At which strain along [11-20] under uniaxial stress does MoSeS (P-6m2) reach a volume per atom of 18.354 Å³, within 0.009 Å³? I worked this out with PBE+D3(BJ) calculations in GPAW. Keep in mind that the calculations can only be done at -1.5, -1, -0.5 and 0 %.

The first run, at 0 %, gave 18.411 Å³. With the current value too high, and given that stretching a crystal usually gives it more volume, the sensible next step was -0.5 %. It produced 18.353 Å³. Since that falls inside the tolerance, no further runs were needed. In total it took two runs. Exactly 18.354 Å³ should lie at about -0.491 %, interpolating between the runs.